Task: find the thickness of a film with (010) faces that brings the mean nearest-neighbour distance of InAlN2 (Pna2_1) to 1.9121 Å. The result may deviate by 0.0020 Å. We compute with PET-MAD-S 1.6 in UPET. The search is limited to the settings 6.6, 10, 13.3 and 16.6 Å.

A run at 13.3 Å comes first. It returns 1.9236 Å. This is too high. One run does not show which way to go. A second run at 16.6 Å gives 1.9298 Å.

The value moved away from the target. So we switch sides and run at 10 Å. The result is 1.9132 Å. The target of 1.9121 Å is met within the tolerance. The search stops here.